Finding the pressure that gives Si3GeO8 (Pmmm) the wanted density

I am looking for the pressure at which the density of Si3GeO8 (Pmmm) comes to 5.025 g/cm³ (within 0.010 g/cm³), using LDA in SIESTA 5.4.2. Runs are possible only at 0, 5, 10 and 15 GPa, so the answer has to come from these settings.

I started at 0 GPa, which gives 4.861 g/cm³. The value so far was too low. Since pressure raises the density, I moved to 5 GPa, on the side this points to, and obtained 4.943 g/cm³.

On a linear estimate through the last two runs, the target lies at about 10.0 GPa. I used 10 GPa, the nearest available, and obtained 5.021 g/cm³. This meets the target within the tolerance, so I concluded the search after three runs.